**Crystals of three elements screened for a target minimum direct gap**

Which of the 12 crystals of three elements reaches a minimum direct gap of 3.96 eV, within 0.20 eV? The candidates are calculated in turn with PBE0, using PySCF. The calculations use structures that had previously been relaxed with PBEsol.

For all candidates, the mean atomic mass is known in advance:

\begin{tabular}{lrr}
\hline
candidate & structure & mean atomic mass (u) \\
\hline
GaAlSb2 & P3m1 & 85 \\
HfSiO4 & F-43m & 45 \\
K2AgBr3 & P-3m1 & 71 \\
Cd4Te3Se & R3m & 114 \\
TiSiC2 & P6\_3mc & 25 \\
BaZrO3 & cubic perovskite & 55 \\
K2AgCl3 & P-3m1 & 49 \\
GePb2Se3 & P-3m1 & 121 \\
HfNiGe & half-Heusler & 103 \\
K2AgI3 & P-3m1 & 94 \\
ZrHfO4 & Cmmm & 56 \\
Al2AsP & Cm & 40 \\
\hline
\end{tabular}

Since earlier results for crystals of three elements show that a higher mean atomic mass mostly comes with a smaller minimum direct gap, the candidates are chosen with this in mind. For HfSiO4, taken first, the result is 7.23 eV. The result exceeds the target. The next candidate therefore has a higher mean atomic mass: K2AgI3 (94 u), which gives 4.07 eV. The result falls within the tolerance, and the search among the crystals stops here after two runs.